**Control of the shear strain between [0001] and [11-20] to set the Fermi velocity of Hf (hcp)**

For Hf (hcp), the shear strain between [0001] and [11-20] required for a Fermi velocity of 3.866 ×10⁵ m/s within 0.010 ×10⁵ m/s is located by successive PBE runs in Quantum ESPRESSO. Calculations are available only at the following settings: 0, +1.5, +3 and +4.5 %.

Starting at 0 %, the calculation returns 4.003 ×10⁵ m/s. An extreme setting was tried first. Its result was too high, which leaves only the settings on one side of it. Of these, +1.5 % is run next and gives 3.936 ×10⁵ m/s. The linear estimate is +3.1 %. The nearest setting, +3 %, is calculated next and gives 3.864 ×10⁵ m/s. As this is within tolerance of the target value, no further runs are needed.